The aim was to find the pressure that brings the density of Pd (fcc) to 12.168 g/cm³, within a tolerance of 0.050 g/cm³, on the basis of PET-MAD-S 1.6 calculations carried out in UPET 0.3.1. Runs can be carried out only at 0, 5, 10, 15 and 20 GPa, with no intermediate settings.

The first run, at 0 GPa, gives 11.868 g/cm³.

It is known that pressure raises the density. As the value reached so far is too low, the search moves to the side this points to, where 5 GPa gives 12.188 g/cm³.

This value is within the tolerance, so the search ends after two runs.

Interpolation between the runs places the setting for exactly 12.168 g/cm³ at roughly 4.69 GPa.